The task: find the biaxial strain in the (110) plane at which Cs2SnPbBr6 (P4/mmm) has a minimum direct gap of 0.877 eV, within 0.010 eV. We use PBE in Quantum ESPRESSO 7.5 for each run. Pick from -2.4, -1.2, 0, +1.2 and +2.4 %. Those are the only settings we can run.

The first run, at 0 %, gives 1.100 eV.

That is too high. One run does not tell us which way to go, so we try a second setting, +1.2 %. It gives 1.133 eV.

We moved away from the target, so we go the other way. At -2.4 % we get 0.879 eV.

That is within the tolerance, so the search stops here.